### Tuning the volume per atom of Ba2TiSnO6 (Fm-3m) by strain along [110] under uniaxial stress

Question: at which strain along [110] under uniaxial stress does the volume per atom of Ba2TiSnO6 (Fm-3m) reach 13.351 Å³, within 0.010 Å³? The answer is obtained from PET-MAD-S 1.6 calculations in UPET. Calculations are available only at -3, -2, -1 and 0 %.

The first run, at 0 %, gives 13.421 Å³.

It is known that stretching a crystal usually gives it more volume. As the value so far is too high, the search continued with −2 %. The result was 13.275 Å³.

By a linear estimate from the two latest runs, the target lies at about −1.0 %. The run is made at −1 %, the nearest possible setting, and gives 13.347 Å³.

The deviation from the target 13.351 Å³ is within the tolerance, so the search stops here.